Here the task is to find which biaxial strain in the (001) plane gives Sc2AlInN4 (P-4m2) a maximum zone-centre phonon frequency without LO shift of 651.44 cm⁻¹, within 1.00 cm⁻¹, and PBEsol calculations in VASP do the work. What we have to work with is a fixed set of settings, namely -0.75, 0, +0.75 and +1.5 %.

Our opening run at 0 % yields 669.46 cm⁻¹. That's above the target. Since one run can't tell us the direction, we add a run at -0.75 %, which gives 678.70 cm⁻¹.

The linear estimate from the last two runs is about +1.46 %. We take +1.5 %, as close as we can get, which gives 651.45 cm⁻¹. That is within the tolerance of the target, so the search stops here.